# Search for a target effective hole mass among crystals of space group P3m1

Out of 10 crystals of space group P3m1, I wanted one whose effective hole mass came to 0.20 mₑ within 0.05 mₑ. I ran PBE calculations in GPAW, one candidate after another.

Earlier calculations had given the band gap for every candidate, listed below.

\begin{tabular}{lr}
\hline
candidate & band gap (eV) \\
\hline
Al2InP3 & 1.35 \\
Ga3AlAs4 & 0.41 \\
GePb2SeS2 & 0.47 \\
MgZnCdTe3 & 0.93 \\
CaZn2O3 & 1.14 \\
Zn4SiGeO8 & 1.76 \\
CdS & 1.05 \\
YAlO3 & 2.61 \\
Be2CdHgSe4 & 0.65 \\
Mg2Zn4SeS5 & 1.77 \\
\hline
\end{tabular}

For crystals of space group P3m1, a larger band gap had mostly gone with a larger effective hole mass in earlier results. I chose candidates with that in mind.

My first pick was YAlO3, with a result of 1.38 mₑ.

Too high, so I moved to a smaller band gap and tried CdS, whose band gap is 1.05 eV. The result was 0.30 mₑ.

The last two points, on a straight line, pointed to a band gap of about 0.91 eV. Among the remaining crystals, MgZnCdTe3 with 0.93 eV was closest. It gave 0.26 mₑ.

That was too high, so I took a crystal with a smaller band gap next: Be2CdHgSe4, with a band gap of 0.65 eV. It gave 0.28 mₑ.

The step to Be2CdHgSe4 led away from the target, against expectation, so the band gap did not tell the whole story. The search continued. Since the value was too high, I went for GePb2SeS2, with a smaller band gap of 0.47 eV. It came out at 0.18 mₑ.

The result was within the tolerance, so the search among the crystals ended here after five runs.